### Finding the biaxial strain in the (001) plane that gives TiCu (P4/nmm) a chosen density

Our task is to find the biaxial strain in the (001) plane for which the density of TiCu (P4/nmm) comes to 7.100 g/cm³, allowing a deviation of 0.009 g/cm³. The calculations are done with LDA in VASP. Keep in mind that the search is limited to the settings -4.5, -3, -1.5 and 0 %, because runs can only be carried out at these.

Our first calculation is at 0 %. The result is 6.915 g/cm³.

The result so far is too low. Since stretching a crystal usually lowers its density, the next setting should lie on the side that corrects this, so we ran −1.5 %, which gave 6.996 g/cm³.

A straight line through the last two runs reaches the target at about −3.4 %. The nearest available setting is −3 %, which gives 7.059 g/cm³.

Assuming the result changes linearly through the last two runs, the target lies at about −4.0 %. Using the nearest possible setting, −4.5 %, we obtain 7.095 g/cm³.

This result meets the target within the tolerance, so we stopped the search at this point.